For Ta2C (CdI2 type), which pressure gives an elastic constant C12 of 142.7 GPa? Within 1.0 GPa is close enough. Calculations with PET-OMAD-S in UPET will tell. Only a fixed set of settings is allowed: 0, 3, 6 and 9 GPa.

Run one, at 0 GPa, returns 117.2 GPa. Starting at an extreme setting gave a value that was too low. Only one direction is now open. The next run uses 3 GPa and returns 125.5 GPa.

On a straight line through the last two results, the target lies at about 9.2 GPa. At 9 GPa, the nearest available setting, we get 143.4 GPa. That is close enough to 142.7 GPa. The search stops after three runs.

The following table gathers the runs just described. The order is that in which they were made.

```
pressure (GPa),C12 (GPa)
0,117.2
3,125.5
9,143.4
```